Finding the biaxial strain in the (100) plane that gives MgZn2O3 (Cm) a chosen minimum direct gap

For MgZn2O3 (Cm), we look for the biaxial strain in the (100) plane at which the minimum direct gap comes to 3.305 eV, within 0.009 eV. Each run is a calculation with HSE06@PBE in GPAW 26.7.0. These calculations start from structures that had been relaxed with PBEsol, not with the method used for the values themselves. Calculations are available only at the following settings: -1.2, 0, +1.2 and +2.4 %.

Our starting point is 0 %, which gives 3.389 eV.

This lies above the target. To learn which way the value moves, we add a run at +1.2 %, and it gives 3.305 eV.

The result lies within the tolerance, so no further runs are needed.